**A search among crystals of two elements for a given density**

The task is to find, among 11 crystals of two elements, one with a density of 4.6 g/cm³ ± 0.3 g/cm³. Candidates are calculated one by one with HSE06 in the unnamed plane-wave code.

The mean atomic mass of each candidate is listed below. These values are already known.

| candidate | mean atomic mass (u) |
|---|---|
| Al2Ir (P-62m) | 82 |
| HfS (NiAs type) | 105 |
| PdSn (NiAs type) | 113 |
| CuAg2 (I4/mmm) | 93 |
| Cu2Pt (I4/mmm) | 107 |
| GaAs (wurtzite) | 72 |
| VB2 (P6/mmm) | 24 |
| Al5Ru (Pmmm) | 39 |
| TeS3 (R-3c) | 56 |
| Pd3Ge (I4/mcm) | 98 |
| CdTe (NiAs type) | 120 |

Among crystals of two elements, those with a higher mean atomic mass mostly have a higher density. Earlier results show this. The search uses it.

The first candidate is CdTe. Its density comes out at 7.0 g/cm³.

The result is above the target, so a crystal with a lower mean atomic mass comes next. This is CuAg2, with 93 u. Its result is 9.7 g/cm³.

This is a step away from the target, contrary to the rule of thumb. The mean atomic mass of CuAg2 did not predict it well. The search continues. To bring the value down, Al5Ru is next, as its mean atomic mass is lower (39 u). The result is 4.4 g/cm³.

This crystal matches the target. The search ends after three runs.